Selecting among crystals that contain aluminium by Drude plasma energy

Which of 12 crystals that contain aluminium has a Drude plasma energy of 5.798 eV, within 0.090 eV? To answer this, the Drude plasma energy is calculated for one candidate at a time with PBEsol in VASP 6.6.1. For each candidate, the Fermi velocity is already known from previous calculations and is tabulated below.

```
candidate	mean Fermi velocity (×10⁵ m/s)
AlFeCo2 (Heusler)	5.94
AlCuRu2 (Pmm2)	2.84
NbAlPtRu (P4mm)	3.92
Al2CoNi (R3m)	2.32
AlCu (Pmmn)	8.30
TiAlCoAg (Pmmm)	3.04
AlPt (R-3m)	9.83
AlWMo (I4mm)	3.55
AlWAsC (P3m1)	6.57
AlNi (P4/nmm)	5.01
AlNi (Cmcm)	6.17
V2AlC (R-3m)	2.50
```

The choice is guided by earlier results for crystals that contain aluminium: within that group, those with a higher Fermi velocity mostly show a higher Drude plasma energy.

1. For AlWMo, the first candidate, the Drude plasma energy comes out at 4.823 eV.
2. That falls short, so the next candidate is AlNi (Cmcm), with a higher Fermi velocity of 6.17 ×10⁵ m/s. The calculation gives 6.272 eV.
3. A linear estimate based on the last two results puts the required Fermi velocity at about 5.31 ×10⁵ m/s. The nearest candidate left is AlNi (P4/nmm), with 5.01 ×10⁵ m/s, and the calculation gives 5.936 eV.
4. A straight line through the last two results puts the target at a Fermi velocity of about 4.53 ×10⁵ m/s. Of the candidates left, NbAlPtRu comes closest (3.92 ×10⁵ m/s), and it gives 5.151 eV.

The search was closed after four runs without a match. On the results so far and the rule guiding the search, the crystal sought should have a Fermi velocity between 3.92 ×10⁵ m/s and 5.01 ×10⁵ m/s, yet none of the untried candidates falls within that interval. The closest value found was that of AlNi (P4/nmm), at 5.936 eV.